**Crystals of space group P6/mmm: looking for a chosen basal-plane product of resistivity and mean free path**

Here the task is to find, among 15 crystals of space group P6/mmm, a crystal whose basal-plane product of resistivity and mean free path is 8.88 ×10⁻¹⁶ Ω m², with a tolerance of 0.50 ×10⁻¹⁶ Ω m². Each candidate is calculated separately with r2SCAN, running the unnamed code.

I start from the volume per atom of the candidates, which is known from earlier calculations:

| candidate | volume per atom (Å³) |
|---|---|
| NbAl2 | 16.17 |
| CaPd5 | 17.90 |
| NiGe | 13.91 |
| Ni3Sn2Sb | 17.13 |
| AlB2 | 8.45 |
| BaAu2 | 28.40 |
| SrZn5 | 18.18 |
| CaPt5 | 18.13 |
| CaCu5 | 14.72 |
| YB2 | 12.14 |
| Al2Mo | 14.96 |
| Ni3AuSn2 | 16.62 |
| Cu2W | 12.85 |
| MgB2 | 9.55 |
| TaB2 | 9.11 |

Earlier results tell me that, for crystals of space group P6/mmm, the basal-plane product of resistivity and mean free path mostly follows the volume per atom. This guides which candidate I try next.

To begin, I calculate YB2 and obtain a basal-plane product of resistivity and mean free path of 11.19 ×10⁻¹⁶ Ω m².

The result is too high. The next candidate should have a smaller volume per atom, so I take TaB2, with 9.11 Å³, and obtain 5.83 ×10⁻¹⁶ Ω m².

Drawing a straight line through the two latest points, I expect the target at a volume per atom of about 10.83 Å³. I take MgB2, at 9.55 Å³, the nearest one left, and obtain 8.63 ×10⁻¹⁶ Ω m².

This is close enough to the target of 8.88 ×10⁻¹⁶ Ω m², so I stop here with this crystal after three runs.